## Search among crystals of space group Pnnm for a target volume per atom

Among 13 crystals of space group Pnnm, one with a volume per atom of 24.28 Å³, within 0.50 Å³, is sought. The volume per atom is calculated for one candidate after another with PET-MAD-S 1.6 in UPET 0.3.1.

Each candidate is listed below with its mean atomic mass, known in advance.

| candidate | mean atomic mass (u) |
|---|---|
| CuAuSn2 | 124 |
| Mg3B2S6 | 26 |
| OsSe2 | 116 |
| SiN | 21 |
| CuIrGe2 | 100 |
| OsP2 | 84 |
| FeTe2 | 104 |
| RuBi2 | 173 |
| CN | 13 |
| SnC | 65 |
| Mg3Al2S6 | 29 |
| RuSe2 | 86 |
| InSe | 97 |

For crystals of space group Pnnm, a higher mean atomic mass has mostly been found together with a larger volume per atom. The next candidate is chosen on this basis.

As the first candidate, Mg3B2S6 is calculated, and its volume per atom comes out as 18.43 Å³. Too low a value is obtained, so the search moves to a higher mean atomic mass. For OsP2, with 84 u, the result is 14.71 Å³. With OsP2, the search moves away from the target despite the rule of thumb, indicating that the mean atomic mass is not all that counts. Further candidates are considered. As the value is too low, CuAuSn2 is calculated next, its mean atomic mass being higher at 124 u. The result is 20.86 Å³. The result falls short of the target, and a candidate with a higher mean atomic mass is therefore chosen, namely RuBi2 (173 u). It yields 24.02 Å³. This crystal is therefore the one sought, and the search is ended.